The search covers 11 crystals of space group Fm-3m, with a target linear thermal expansion coefficient at 300 K of 4.84 ×10⁻⁶/K and a tolerance of 0.40 ×10⁻⁶/K. The linear thermal expansion coefficient at 300 K of one candidate at a time is calculated with PBEsol in VASP 6.6.1. Earlier calculations give the following values of formation energy for the candidates.

```
candidate	formation energy (eV/atom)
ZnPt6Sn	-0.366
Cu6AuPt	-0.105
Sr2FeH6	-0.579
TiTaRh6	-0.633
LaMg3	-0.129
Nb3Mo	-0.064
WMo3	-0.009
Sr6BiSbN2	-0.976
Sc6InSnC2	-0.806
W3Mo	-0.005
Sr6SnPbO2	-1.562
```

In earlier results for crystals of space group Fm-3m, the linear thermal expansion coefficient at 300 K is mostly smaller when the formation energy is higher. This relation is used to select the next candidate.

1. Candidate 1 is Sc6InSnC2, and the result is 7.96 ×10⁻⁶/K.
2. The value lies above the target, so ZnPt6Sn, whose formation energy is higher at -0.366 eV/atom, is calculated next. It gives 10.26 ×10⁻⁶/K.
3. With ZnPt6Sn, the result moved away from the target instead of toward it. The formation energy evidently does not account for everything, and the search continues. Since the value exceeds the target, a crystal with a higher formation energy is chosen next. This is W3Mo, at -0.005 eV/atom, which gives 4.57 ×10⁻⁶/K.

The result agrees with the target of 4.84 ×10⁻⁶/K within the tolerance. The search ends with this crystal.